The question here is at which biaxial strain in the (0001) plane the volume per atom of SiGe2Sn (P3m1) reaches 25.009 Å³, to within 0.060 Å³. We answer it with PBEsol calculations in Quantum ESPRESSO 7.5. Only the settings -1.5, -0.75, 0, +0.75 and +1.5 % are available for runs.

Starting at +1.5 %, the result is 25.322 Å³. The value so far is too high. Since stretching a crystal usually gives it more volume, the next run moves to 0 %, which gives 24.701 Å³. Drawing a straight line through the last two results puts the target at roughly +0.74 %. We therefore run at +0.75 %, the closest setting available, and get 25.011 Å³. The result lies within the tolerance, which ends the search after three runs.